The aim is to find the pressure that brings the lattice parameter c of W2MoS9 (Cmmm) to 4.62 Å, to within 0.01 Å. Calculations use PBE in VASP. Runs can only be done at 0, 1.5, 3 and 4.5 GPa.

The first run, at 1.5 GPa, gives 4.65 Å. Next comes 3 GPa, chosen because pressure usually shortens the lattice parameters and the value so far is too high. This run gives 4.62 Å. That is close enough to the target of 4.62 Å, and the search stops here.